For Sr2HfTiO6 (I4/m), we vary the biaxial strain in the (110) plane and calculate the volume per atom with PBEsol in VASP until it meets 12.67 Å³, within 0.04 Å³. For this question, the workflow performs runs at 0, +1, +2 and +3 % and at no intermediate setting.

A first run at 0 % returns 12.61 Å³. The value so far is too low. Since stretching a crystal usually gives it more volume, the search moves to +2 %, which gives 12.98 Å³. With the target bracketed by 0 % and +2 %, the next setting is +1 %, which gives 12.79 Å³. The search ends without a match. 0 % and +1 % are adjacent settings whose results enclose the target of 12.67 Å³, but neither lies within the tolerance. The best result comes from 0 %, which gives 12.61 Å³. Interpolating linearly, the target corresponds to about +0.3 %.